Target electron affinity of LiBiBr4 (single layer): scan over biaxial strain in its plane

The task was to find the biaxial strain in its plane at which the electron affinity of LiBiBr4 (single layer) reached 4.88 eV, within 0.01 eV. This was answered with calculations using LDA in PySCF. The crystal structures had been relaxed beforehand with PBEsol. The available settings were -0.5, 0, +0.5 and +1 %, and no runs were made at other values.

Starting at 0 %, the calculation returned 4.92 eV.
The value was above the target. Since a single run gave no direction, we tried +1 % next, which gave 4.99 eV.
A linear estimate from the last two runs put the target at about -0.57 %, so we ran at -0.5 %, the closest setting available. It gave 4.89 eV.
That result was close enough to 4.88 eV, so the search stopped after three runs.